We want the mean nearest-neighbour distance of SiGe5 (Imm2) at 2.4099 Å, within 0.0010 Å, and need the biaxial strain in the (001) plane that gets us there. Method: PET-OMAD-S, program: UPET. The available settings are limited to -0.75, 0, +0.75 and +1.5 %, and the answer must be sought among these.

Run 1 at 0 % gives 2.4169 Å.

-0.75 % is the next setting to try, since the current value is too high and stretching a crystal usually moves its atoms apart. It comes out at 2.4104 Å. That is within the tolerance, so the search stops here after two runs.